### The formation energy of crystals that contain lanthanum: a search for a target value

Out of 12 crystals that contain lanthanum, we look for a crystal whose formation energy comes to -2.3434 eV/atom, allowing 0.1000 eV/atom. Its formation energy is computed candidate by candidate with PBEsol in the unnamed code.

The table below lists, for each candidate, the volume per atom obtained in earlier calculations.

| candidate | structure | volume per atom (Å³) |
|---|---|---|
| LaTaSiGeO8 | I-4m2 | 12.1 |
| LaSc2BiO6 | R3 | 13.3 |
| Ca3La3Pb2 | R-3m | 31.4 |
| La2HSeSF | P3m1 | 18.9 |
| La2FeSnS6 | Fm-3m | 20.8 |
| La2YScO6 | P2_1/c | 14.0 |
| La2LuScO6 | Pm | 16.0 |
| La6InAg | P-6m2 | 29.7 |
| LaCl3 | P6_3/m | 25.8 |
| LaTiPt2 | Heusler | 19.6 |
| NaLaZr2O6 | P4/mmm | 13.7 |
| LaScO3 | R-3c | 13.0 |

Among crystals that contain lanthanum, a larger volume per atom has mostly gone together with a higher formation energy in earlier results, and the search uses this to decide which candidate to try. Taking La6InAg first, we obtain -0.1653 eV/atom. That result is too high, so a crystal with a smaller volume per atom comes next: La2HSeSF, whose volume per atom is 18.9 Å³. It gives -2.3428 eV/atom. Because this result meets the target of -2.3434 eV/atom within the tolerance, this crystal is the one the search was after.